### Searching among crystals of space group P3m1 for a chosen effective hole mass

The question here is which of 10 crystals of space group P3m1 has an effective hole mass of 0.32 mₑ, to within 0.02 mₑ. I calculated the effective hole mass of the candidates one after another with r2SCAN, using GPAW. The structures used here had been relaxed with PBE+D3(BJ) in advance.

Earlier calculations provide the minimum direct gap for each of the candidates. These values are collected in the table below.

```
candidate   minimum direct gap (eV)
ZrHf3Se4S4                    0.951
W2Se3S                        1.419
In4SeS3                       1.056
Ga3InS4                       1.735
CuI                           2.048
Ga3InSe4                      1.069
W2Mo2SeS7                     1.133
Al3Ga5Se8                     1.760
Ga2In2Se3S                    1.007
HfSeS                         1.884
```

The choice of candidates was guided by earlier results for crystals of space group P3m1, in which a larger minimum direct gap was mostly accompanied by a larger effective hole mass.

The first candidate was CuI, for which I obtained an effective hole mass of 0.73 mₑ. With the result too high, I selected W2Mo2SeS7, which has a smaller minimum direct gap of 1.133 eV. It yielded 0.82 mₑ. The calculation for W2Mo2SeS7 departs from the rule of thumb, moving away from the target. Other factors besides the minimum direct gap evidently play a role. I proceeded with the search. With the result too high, I selected ZrHf3Se4S4, which has a smaller minimum direct gap of 0.951 eV. It yielded 0.32 mₑ. This agrees with 0.32 mₑ within the tolerance, so no further candidates needed to be examined.